Selection by ionisation energy among films with (101) faces

Which of 11 films with (101) faces has an ionisation energy of 5.299 eV, within 0.090 eV? To answer this, the ionisation energy is computed for each candidate in turn, with PBE in GPAW. The mean nearest-neighbour distance of each candidate, known from earlier calculations, is listed in the following table.

| candidate | crystal structure | film | mean nearest-neighbour distance (Å) |
|---|---|---|---|
| In2CdSe4(101) | I-42m | 15.9 Å | 2.5932 |
| HfO2(101) | P4_2/nmc | 11.9 Å | 2.0832 |
| SrNi2As2(101) | I4/mmm | 3.9 Å | 2.4355 |
| KInTe2(101) | I4/mcm | 5.7 Å | 3.0194 |
| Cu2HgI4(101) | I-42m | 11.1 Å | 2.6117 |
| Bi2SeO2(101) | I4/mmm | 11.2 Å | 2.3604 |
| SrCo2As2(101) | I4/mmm | 3.8 Å | 2.4426 |
| ZnIn2Se4(101) | I-42m | 15.7 Å | 2.5144 |
| Cu2GeO4(101) | I-42m | 4.1 Å | 1.8062 |
| NaGaSe2(101) | I4/mcm | 4.9 Å | 2.5932 |
| Ga2NiSe4(101) | I-42m | 4.9 Å | 2.3586 |

In selecting candidates, use was made of the observation that films with (101) faces with a larger mean nearest-neighbour distance mostly have a lower ionisation energy, according to earlier results.

The first candidate is SrNi2As2(101), with a calculated ionisation energy of 4.611 eV. The result lies below the target, so HfO2(101), whose mean nearest-neighbour distance is smaller at 2.0832 Å, is calculated next. It yields 6.754 eV. The straight line through the two latest results indicates a mean nearest-neighbour distance of about 2.3224 Å. Among those left, Ga2NiSe4(101), at 2.3586 Å, is nearest. It yields 5.277 eV. With a value of 5.277 eV, Ga2NiSe4(101) meets the target of 5.299 eV. The search required three runs.